## Screening crystals of space group P-3m1 by volume per atom

Using SevenNet 0.13.0 with SevenNet-0, we calculate the volume per atom of 8 crystals of space group P-3m1, one at a time, looking for a value of 12.2 Å³ within 0.1 Å³.

The mean atomic mass needs no calculation, as it is known for all candidates. It is shown in the table below.

| candidate | mean atomic mass (u) |
|---|---|
| CoNi2Ge6 | 68.01 |
| CoNi2Si6 | 38.31 |
| ZrHf2O6 | 60.47 |
| Hf2SiN4 | 63.01 |
| LaLuO3 | 72.38 |
| Sc3C2F | 29.65 |
| AlGa2F9 | 28.12 |
| CoNi2Sn6 | 98.73 |

Among crystals of space group P-3m1, a higher mean atomic mass has mostly gone with a larger volume per atom in earlier results. This helps us decide which candidate to try.

The first candidate is LaLuO3, whose volume per atom comes out at 14.5 Å³.

The result is above the target, so we move to a crystal with a lower mean atomic mass. We choose ZrHf2O6 (60.47 u), which gives 11.0 Å³.

A linear estimate from the last two results suggests a mean atomic mass of about 64.55 u. Among those left, Hf2SiN4 is nearest, with 63.01 u. Its result is 13.3 Å³.

Over three runs, no crystal matched. Taking the results and the search rule together, the mean atomic mass of the crystal sought ought to lie between 60.47 u and 63.01 u. No candidate left untried has a value in that range, so the search ends here. The best result was 13.3 Å³, for Hf2SiN4.